Here the question is which of 12 crystals that contain phosphorus gives a maximum zone-centre phonon frequency without LO shift of 427.6 cm⁻¹. A deviation of 8.0 cm⁻¹ is allowed. The maximum zone-centre phonon frequency without LO shift is calculated candidate by candidate, using PBE in VASP 6.6.1. Earlier calculations give the volume per atom of each candidate. The table lists them.

```
candidate    structure  volume per atom (Å³)
Al3Ga2InP6        P31m                21.672
In4SbAs2P           Pm                30.409
AlSbP2             R3m                26.760
AlGaSbP     I2_12_12_1                25.175
In5AsP4           Imm2                27.036
AlGa4P5           Imm2                20.854
Al5P4N            Imm2                18.353
ZnInNiP           P3m1                17.567
Ca4P2O          I4/mmm                21.958
In6Sb5P          P-3m1                27.695
InAgPCl           P3m1                27.202
Al4Sb2AsP          R3m                26.052
```

The choice is guided by earlier results. In crystals that contain phosphorus, the volume per atom and the maximum zone-centre phonon frequency without LO shift mostly move in opposite directions. A larger volume per atom points to a lower maximum zone-centre phonon frequency without LO shift. Start with Al3Ga2InP6. The calculation gives 410.8 cm⁻¹. This lies below the target. A smaller volume per atom should help. AlGa4P5 is taken next, with a volume per atom of 20.854 Å³. The result is 427.5 cm⁻¹. This crystal meets the target of 427.6 cm⁻¹. The search is complete.